This entry searches 13 crystals that contain zirconium for a band gap of 4.73 eV, allowing a deviation of 0.20 eV. Each candidate is calculated separately with HSE06 in VASP. These calculations start from structures that had been relaxed with PBEsol.

The following table gives the mean atomic mass of every candidate, which is available beforehand:

```
candidate             mean atomic mass (u)
SrZrTiPbO6 (Pmm2)                       53
Zr2Hf2TeSe3S4 (P1)                      86
ZrHfSn2O6 (P4/mmm)                      60
CaZrSeO2 (P4/mmm)                       48
Ba3ZrTi2O9 (Pmm2)                       50
ZrHfO4 (Cmmm)                           56
ZrHfS4 (I-4m2)                          66
Zr3Hf3N8 (R-3m)                         66
Li2ZrSiO5 (P4/nmm)                      24
ZrSO (P4/nmm)                           46
Zr2Zn2Cu3AgSe8 (C2)                     78
Sr4ZrHf2TiO12 (P4/m)                    52
SrCaZr2O6 (Amm2)                        41
```

The selection is guided by a trend found earlier for crystals that contain zirconium: those with a higher mean atomic mass tend to have a smaller band gap.

The first candidate is Li2ZrSiO5, for which the band gap comes out as 6.58 eV.

Being too high, this result points to a crystal with a higher mean atomic mass. The choice falls on SrCaZr2O6 (41 u), which yields 5.17 eV.

On a linear estimate from the two most recent results, the target corresponds to a mean atomic mass near 46 u. The closest remaining candidate is ZrSO, at 46 u. Its result is 1.55 eV.

The search is concluded with a negative result. According to the results so far and the rule applied, the mean atomic mass of the sought crystal ought to lie in the interval from 41 u to 46 u. Every untried candidate lies outside it. The closest value recorded is 5.17 eV, for SrCaZr2O6.